Matching a wanted minimum optical phonon frequency in Al2CoNi (P4/mmm) by changing the pressure

You want to know what pressure brings the minimum optical phonon frequency of Al2CoNi (P4/mmm) to 191 cm⁻¹, give or take 1 cm⁻¹. I find out with PET-OMAD-S in UPET. The available runs cover 0, 1.5, 3, 4.5 and 6 GPa, with nothing in between.

Starting at 0 GPa, I get a value of 181 cm⁻¹. A value below the target came from the very first run, which used an extreme setting. Only the settings on the opposite side are left, and 1.5 GPa is tried next, giving 184 cm⁻¹. The linear estimate from the last two runs puts the target at about 5.0 GPa. At 4.5 GPa, the closest setting I can use, the value is 191 cm⁻¹. The run at 4.5 GPa gives 191 cm⁻¹, close enough to 191 cm⁻¹. I need three runs to get there.